**Which of the crystals of 5 elements has the wanted volume per atom**

Among 11 crystals of 5 elements, we look for a volume per atom of 15.752 Å³ within 0.600 Å³. Candidates are run one after another, with PBEsol in GPAW. We already have the mean atomic mass for each crystal, listed below.

```
candidate      structure  mean atomic mass (u)
Cu2HgGeTe2S2        Fmm2                  90.0
BaSrZrGeO6         F-43m                  48.5
BaSrZrHfO6        P4/mmm                  59.1
Be2Fe2CoNiSi2      P-4m2                  37.9
Sn2Pb4TeSe2S3         Cm                 120.7
ZnCu5BiAsP2         Amm2                  72.9
HfTiZn2Cd2Pd2       Pmm2                  99.3
Ti4PdPt3SiSn3        R3m                 105.6
Rb2CaSnBrCl5        Amm2                  58.7
ZrHfTiGeO8            Pm                  43.2
KBaHfNbO6          F-43m                  54.4
```

For crystals of 5 elements, those with a higher mean atomic mass mostly have a larger volume per atom. We use this to choose the next candidate.

The search begins with Sn2Pb4TeSe2S3. The result is 27.170 Å³. Since the result is too high, the next candidate has a lower mean atomic mass: ZnCu5BiAsP2, at 72.9 u, giving 15.764 Å³. This crystal is the one we were looking for.